Selecting from crystals that contain silicon by target mean nearest-neighbour distance

The aim is to find, among 11 crystals that contain silicon, one with a mean nearest-neighbour distance of 2.68 Å, to within 0.06 Å. The mean nearest-neighbour distance is calculated with BLYP+D3(BJ) in SIESTA, one candidate at a time. The table gives the known mean atomic mass for every candidate.

```
candidate     structure  mean atomic mass (u)
Sr6SiGeO2          Imm2                 65.84
Ba2Si      antifluorite                100.92
Mg2SiGeO6            R3                 24.53
Sr2Si      antifluorite                 67.78
SiO2             P6_222                 20.03
CdSiO3             R-3c                 37.70
ZnSiO3              R3c                 28.29
CuSiO3              R3c                 27.93
SiO2                 C2                 20.03
SiO2           I4_1/amd                 20.03
Mg2Si      antifluorite                 25.56
```

Earlier results for crystals that contain silicon show that those with a higher mean atomic mass mostly have a larger mean nearest-neighbour distance, which guides the choice.

1. The first candidate is Sr2Si, with a mean nearest-neighbour distance of 3.26 Å.
2. Too high, so the search moves to a lower mean atomic mass and takes ZnSiO3, with 28.29 u. The result is 1.84 Å.
3. That is too low. The next candidate has a higher mean atomic mass: Sr6SiGeO2 (65.84 u), which gives 2.65 Å.

This crystal is the one sought, and the search ends.